Volume per atom of Sc2InN3 (C2/m) as a function of biaxial strain in the (001) plane

At what biaxial strain in the (001) plane does Sc2InN3 (C2/m) have a volume per atom of 12.37 Å³, within 0.02 Å³? Calculations with PBE in Quantum ESPRESSO answer this. Runs exist for 0, +0.8, +1.6 and +2.4 % only.

A first calculation at +0.8 % returns 12.11 Å³.

Given that stretching a crystal usually gives it more volume, and that the present result is too low, the search continues with +2.4 %. The value there is 12.36 Å³.

With that, the result lies within the tolerance, and the search stops after two runs.